Using Quantum ESPRESSO with PBEsol, I searched for the share of Na replaced by Li at which the longitudinal speed of sound of NaBr (rock salt) comes to 3.39 km/s, within 0.02 km/s. The settings we could run are 0, 25, 75 and 100 %. Nothing in between was computed.

Run 1 at 100 % comes out at 3.86 km/s. First run: an extreme setting, and the value is too high. There is nothing further out in that direction, so the search moves the other way. 75 % gives 3.73 km/s.

Drawing a straight line through the last two results puts the target near 10 %. I ran the nearest setting, 0 %, and got 3.39 km/s. That is within the tolerance, so the search stops here.